### Search among crystals of space group I4_1/amd for a wanted band gap

We searched 9 crystals of space group I4_1/amd for one with a band gap of 0.67 eV, within 0.10 eV, calculating the band gap of each candidate in turn with LDA in GPAW 26.7.0. Structural relaxation had been carried out earlier with PBEsol, and the relaxed structures were used as given. The following table lists the mean atomic mass, already known for each candidate.

```
candidate,mean atomic mass (u)
LiSbSe2,71.66
Sn,118.71
BaGe2,94.20
LiInO2,38.44
LiInSe2,69.93
NaReO4,45.53
LuVO4,48.32
ScAgO2,46.21
NaBiS2,74.02
```

Previous results for crystals of space group I4_1/amd pointed to a smaller band gap in those with a higher mean atomic mass, and this served as the guide for the search. The calculation for the first candidate, Sn, gave 0.00 eV. The value fell short of the target, so the search turned to a crystal with a lower mean atomic mass, BaGe2 at 94.20 u. The result was 0.00 eV. That was too low, so a crystal with a lower mean atomic mass came next: NaBiS2, whose mean atomic mass was 74.02 u. It gave 0.70 eV. This was the crystal in question, found after three runs.